Calculations with PBEsol in Quantum ESPRESSO are used to find the biaxial strain in the (001) plane that gives SiO2 (rutile) a minimum direct gap of 5.15 eV, with a tolerance of 0.02 eV. The geometries were taken from earlier relaxations with PBE. Runs are available at -1.5, -0.75, 0, +0.75 and +1.5 % and at no intermediate or further settings.

The first calculation is done at 0 % and gives 5.02 eV. The result is too low. A second run at -0.75 % is needed to see the direction of the change and gives 5.14 eV. This meets the target within the tolerance. The search stops here, with two runs made in total.